The question is at which strain along [100] under uniaxial stress the uniaxial stress of Sr4Ti3O10 (I4/mmm) reaches -1.954 GPa, within 0.400 GPa. Calculations with PET-OMat-S in UPET answer it. Calculations are available only at -1.6, -0.8, +0.8 and +1.6 %, so the answer must be chosen from these settings.

In the first run, at +0.8 %, the value obtained is 1.743 GPa. It is known that more stretching needs more tensile stress. The present value is too high, so the search moves to -0.8 % and obtains -1.969 GPa. The target of -1.954 GPa is thereby reached within the tolerance, after two runs in total. By interpolation, a value of precisely -1.954 GPa is expected near -0.794 %.